The aim was to find, among 11 crystals of space group Immm, a crystal whose density equals 4.7 g/cm³ to within 0.2 g/cm³. Each candidate was calculated in turn using PBE in the unnamed code. The candidates and their known mean atomic masses are listed in the table below.

\begin{tabular}{lr}
\hline
candidate & mean atomic mass (u) \\
\hline
Mg & 24 \\
Zr3S2 & 68 \\
Mg3Zn2O5 & 28 \\
La2FeCo2C & 77 \\
Zn3SnN2 & 57 \\
TiMo2Ge6 & 75 \\
Si6As & 35 \\
CrMo2Si6 & 46 \\
BeIr2 & 131 \\
HfC5 & 40 \\
GaB2 & 30 \\
\hline
\end{tabular}

The selection relied on a trend seen in earlier results for crystals of space group Immm, in which a higher mean atomic mass usually accompanies a higher density. The search started with BeIr2, yielding 16.4 g/cm³. Since the value was too high, GaB2 was calculated next, its mean atomic mass of 30 u being lower. The result was 4.3 g/cm³. Joining the last two results by a straight line gives a mean atomic mass of approximately 33 u for the target. The candidate nearest to this, Si6As (35 u), returned 3.1 g/cm³. The result for Si6As moved away from the target, contrary to the rule of thumb, which indicates that the mean atomic mass is not the only factor. The search was nevertheless continued. To raise the value, a candidate with a higher mean atomic mass was selected. CrMo2Si6, with 46 u, gave 5.8 g/cm³. Linear estimation from the two most recent results points to a mean atomic mass of about 42 u. Among the remaining crystals, HfC5, with 40 u, is closest and gave 4.8 g/cm³. As the value lies within the tolerance, this is the crystal sought, found after five runs.